Target: a mean nearest-neighbour distance of 2.6230 Å, within 0.0300 Å, among 10 crystals that contain silicon. Candidates are computed in turn with revPBE in SIESTA.

Already known for all candidates is the mean atomic mass:

```
candidate          mean atomic mass (u)
Ti3TaSi4 (Pmmm)                      55
MoSi2 (P6/mmm)                       51
TaWSiN (Pmm2)                       102
SiGe3 (P-4m2)                        61
WMoSiN (Pmm2)                        80
YZn2InSi2N6 (P1)                     40
Si3Ge3C2 (R3m)                       41
Si2GeN4 (Pm)                         26
SiGeO4 (Cmmm)                        27
LaTaSi2O8 (I-4m2)                    42
```

Since a higher mean atomic mass has mostly meant a larger mean nearest-neighbour distance for crystals that contain silicon in earlier results, the next candidate is picked by its mean atomic mass.

MoSi2 comes first. Its mean nearest-neighbour distance is 2.5416 Å.

To go up, the next choice is Ti3TaSi4, whose mean atomic mass of 55 u is higher. It gives 2.6132 Å.

This crystal fits the target, so the search stops here.